Calculations with PBEsol, performed with the unnamed plane-wave code, are used to establish at which biaxial strain in the plane normal to [001] the volume per atom of Ga2Cu (P4/mmm) comes to 15.26 Å³ within 0.03 Å³. The settings open to calculation are restricted to -1.8, 0, +0.63 and +1.05 %.

A first calculation is made at 0 %, giving 15.04 Å³.

The value obtained so far is too low. Since stretching a crystal usually gives it more volume, the next run is made at +1.05 %, which gives 15.26 Å³. With this result the target of 15.26 Å³ is reached within the tolerance, and the search is ended.